This entry searches 11 crystals of three elements for one whose maximum zone-centre phonon frequency without LO shift is 608.8 cm⁻¹ to within 20.0 cm⁻¹. Candidates are calculated one after another with MACE-MPA-0, using MACE.

Values of the volume per atom from earlier calculations are available for all candidates and are shown below.

| candidate | volume per atom (Å³) |
|---|---|
| V6FeGe (Pm-3) | 12.72 |
| ZrHfO4 (P4/mmm) | 11.16 |
| ZrPbS3 (P4mm) | 26.89 |
| AlFeO3 (R3c) | 9.66 |
| Au2PdSn (Heusler) | 18.59 |
| Fe3Ru3S8 (R-3m) | 15.75 |
| ZrMoN2 (P-3m1) | 11.40 |
| Ta5CoMo4 (P4/mmm) | 16.40 |
| BaTiO3 (cubic perovskite) | 13.10 |
| NaEuGa6 (P4/mmm) | 20.56 |
| LiClO3 (P2_1/m) | 13.37 |

The choice is guided by earlier results for crystals of three elements, in which the maximum zone-centre phonon frequency without LO shift mostly falls as the volume per atom rises.

First to be calculated is Ta5CoMo4, which comes out at 226.4 cm⁻¹.

The value is too low, which points to a smaller volume per atom. The next choice, AlFeO3 at 9.66 Å³, yields 613.8 cm⁻¹.

The value is close enough to the target of 608.8 cm⁻¹, so the search ends with this crystal.